To find which of 8 crystals of 5 elements has a band gap of 0.50 eV, within 0.10 eV, we run PBEsol calculations in GPAW on one candidate at a time. The structures themselves were relaxed with PBE, not with the method used for the values. Each candidate's mean atomic mass is already available:

| candidate | structure | mean atomic mass (u) |
|---|---|---|
| Ba2Mg3ZrHfCo2 | Pm | 81.68 |
| KZrTiBiO6 | Cm | 48.32 |
| In2Tl2IBr2Cl | P4mm | 120.07 |
| RbLaZrHfO6 | Cm | 59.01 |
| SrZrTiPbO6 | Pmm2 | 52.99 |
| BaSrSnPbO6 | I-4 | 64.69 |
| Mg3SnPb2Se3S3 | Cm | 78.26 |
| Zn6Be4Te6Se3S | Pm | 73.15 |

Earlier results for crystals of 5 elements show that those with a higher mean atomic mass mostly have a smaller band gap. We use this to guide the choice.

1. We start with Zn6Be4Te6Se3S. Its band gap comes out as 0.68 eV.
2. Too high. We pick a crystal with a higher mean atomic mass, Mg3SnPb2Se3S3 (78.26 u), and get 0.57 eV.

This crystal meets the target within the tolerance, and the search ends after two runs.